This report covers a search for the biaxial strain in the (001) plane that gives CdAs2 (I4_122) a density of 5.99 g/cm³ within 0.01 g/cm³, based on PBEsol calculations in GPAW. Runs can only be made at the following settings: -3, -2, -1 and 0 %.

The initial calculation is made at 0 % and returns 5.92 g/cm³.

Status: the value is too low. It is known that stretching a crystal usually lowers its density. Setting -2 % lies on the side this indicates, and its result is 6.06 g/cm³.

A straight line through the two latest points meets the target near -1.0 %, so -1 % is chosen. Result: 5.99 g/cm³.

This is within tolerance of the target, and the search ends.